We searched 13 crystals of three elements for one with a minimum direct gap of 1.611 eV, within 0.100 eV. Each candidate was calculated in turn with PBE+D3 in Quantum ESPRESSO. The structures used here had been relaxed with PBE+D3(BJ).

For each candidate, the table gives the known mean atomic mass.

| candidate | structure | mean atomic mass (u) |
|---|---|---|
| BiIO | P4/nmm | 117.29 |
| Bi3SbTe6 | R3m | 151.43 |
| BiTeCl | P6_3mc | 124.01 |
| Sn2SeS3 | P3m1 | 68.76 |
| Bi4Te3S3 | R3m | 131.49 |
| AlB5N6 | R32 | 13.76 |
| GaInSe2 | P6_3mc | 85.62 |
| In4Se3S | P-6m2 | 91.03 |
| CdSnO2 | P4mm | 65.78 |
| MgPb3I8 | P2/m | 138.43 |
| CaHBr | P4/nmm | 40.33 |
| ZnCdCl4 | C2/m | 53.27 |
| Sb2CO5 | Imm2 | 41.94 |

For crystals of three elements, earlier results show that the minimum direct gap is mostly smaller where the mean atomic mass is higher. The search made use of this.

We began with Sn2SeS3, which gives 1.015 eV. The value is too low. The next candidate, ZnCdCl4, has a lower mean atomic mass of 53.27 u and gives 3.842 eV. The linear estimate for the mean atomic mass is 65.49 u. Among those left, CdSnO2 is closest, at 65.78 u. Its value is 1.135 eV. The search ends here with no result. The mean atomic mass sought lies between 53.27 u and 65.78 u, as follows from the computed values and the search rule. None of the uncomputed candidates falls in this window. The closest result remains that of CdSnO2, at 1.135 eV, against a target of 1.611 eV.